The task is to find which of 12 films that contain selenium has a surface energy of 0.18 J/m², to within 0.02 J/m². The surface energy is calculated for one candidate at a time with SevenNet-0 in SevenNet 0.13.0.

Previous calculations provide the mean nearest-neighbour distance for each candidate, as follows.

| candidate | crystal structure | film | mean nearest-neighbour distance (Å) |
|---|---|---|---|
| Sn4PbTe4Se(100) | I4/mmm | 4.4 Å | 2.9489 |
| ZnCdSe2(010) | Cm | 6.2 Å | 2.4948 |
| Sn2TeSe(11-20) | R-3m | 4.3 Å | 2.8327 |
| BaPbSeS(11-20) | R3m | 6.8 Å | 2.8337 |
| SnPb4Se3S2(11-20) | R-3m | 4.3 Å | 2.7401 |
| ZnGaAgSe3(010) | Cm | 8.0 Å | 2.4476 |
| ZrSeO(001) | P2_13 | 5.8 Å | 2.1775 |
| TiSe(10-10) | NiAs type | 11.6 Å | 2.5409 |
| Pb3Se2S(010) | Immm | 6.0 Å | 2.7889 |
| Sn2SeS(100) | Pmn2_1 | 4.1 Å | 2.6322 |
| Cd5Te4Se(010) | R3m | 4.6 Å | 2.7282 |
| Pb2SeS(11-20) | R-3m | 4.3 Å | 2.7487 |

Among films that contain selenium, a larger mean nearest-neighbour distance has generally gone with a lower surface energy in earlier results, and the search is steered accordingly.

Starting with Pb2SeS(11-20), the surface energy comes out at 0.15 J/m². This is below the target, so a crystal with a smaller mean nearest-neighbour distance was chosen next: Cd5Te4Se(010), whose mean nearest-neighbour distance is 2.7282 Å. It gives 0.13 J/m². Cd5Te4Se(010) went the wrong way, against the expected trend. Evidently the mean nearest-neighbour distance does not decide the matter alone. Next comes Sn2SeS(100), chosen for its smaller mean nearest-neighbour distance of 2.6322 Å because the last result was too low, and it yields 0.17 J/m². That identifies the crystal sought. The search is complete after three runs.